For As2Se3 (C2/m), the band gap should reach 0.774 eV, within 0.002 eV. The number of layers needed is found with PBE+D3(BJ) in GPAW. Calculations are available only at 1, 2, 3 and 4 layers.

At 2 layers, the first run gives 0.769 eV. The result lies below the target, and one run cannot tell which way to move. Trying 4 layers gives 0.629 eV. The last step went the wrong way, so the next run is at 1 layer, on the other side. It gives 0.773 eV. That lies close enough to the target of 0.774 eV, and the search stops here.